Our target is a volume per atom of 25.61 Å³ for Al2SbAs (P-4m2), within 0.02 Å³. We vary the strain along [100] under uniaxial stress and calculate each setting with PBEsol in VASP. At present the workflow accepts just the settings -3, -2, -1 and 0 %.

We start at 0 % and get 26.00 Å³.

The current value is too high, and stretching a crystal usually gives it more volume. The next run therefore uses −1 % and returns 25.88 Å³.

By a linear estimate, the target lies at about −3.2 %. The run at −3 %, the nearest available setting, gives 25.61 Å³.

This is within the tolerance, so the search ends.

All runs so far appear in the following table in the order in which they were made.

| strain (%) | volume per atom (Å³) |
|---|---|
| 0 | 26.00 |
| −1 | 25.88 |
| −3 | 25.61 |